For HfTi4Se10 (P-3m1), the pressure is sought that gives a lattice parameter a of 3.48 Å, with a tolerance of 0.01 Å. All runs use PBE+D3(BJ) in GPAW. No setting other than 0, 1.5, 3, 4.5 and 6 GPa can be used in the runs.

First setting: 6 GPa. Result: 3.43 Å. At this stage the result is too low, and pressure usually shortens the lattice parameters. Setting 4.5 GPa is therefore run next. It gives 3.45 Å.

The step went in the right direction but not far enough, so the next run is at 3 GPa, further on. It gives 3.48 Å. This is within the tolerance, and the search ends.